Locating a prescribed minimum direct gap within crystals that contain gallium

We seek, among 14 crystals that contain gallium, a crystal whose minimum direct gap is 2.95 eV, to within 0.10 eV. Candidates are calculated one after another with r2SCAN in the unnamed plane-wave code.

For each candidate, the formation energy is already known from previous calculations. The table below shows these values.

| candidate | structure | formation energy (eV/atom) |
|---|---|---|
| Ga4GeSb2Se | I-42m | -0.2666 |
| Ga4SbAs2P | Cm | -0.3772 |
| Ga3InAs4 | P-43m | -0.4205 |
| AlGa3SbP3 | Pmm2 | -0.4276 |
| AlGa2InAs4 | R3m | -0.4600 |
| LuAlGa2O6 | R3 | -2.7699 |
| AlGa2InSb4 | R3m | -0.2266 |
| LuGaIn2O6 | P-6m2 | -2.3000 |
| ScGaIn2O6 | P-6m2 | -2.3641 |
| La3Lu3Ga2O10 | Fmm2 | -2.9951 |
| Ga2In3N5 | Imm2 | -0.2722 |
| AlGaAs2N4 | P3m1 | -0.0266 |
| GaAlN2 | P-6m2 | -0.9236 |
| Ga2InP3 | Imm2 | -0.4603 |

Among crystals that contain gallium, a higher formation energy has in earlier results mostly gone together with a smaller minimum direct gap. The search draws on this tendency.

We begin with AlGa2InSb4, which gives 0.23 eV. The result falls short of the target. We therefore turn to ScGaIn2O6, whose formation energy of -2.3641 eV/atom is lower. Its value is 2.65 eV. The last two results define a straight line. It reaches the target at a formation energy of roughly -2.6291 eV/atom, so LuAlGa2O6, at -2.7699 eV/atom, is next. Its value is 4.41 eV. After three runs, the search has not found the wanted crystal. The results and the guiding rule place its formation energy between -2.7699 eV/atom and -2.3641 eV/atom, with 2.95 eV as the aim. No untried candidate falls in this interval. The nearest value came from ScGaIn2O6, with 2.65 eV.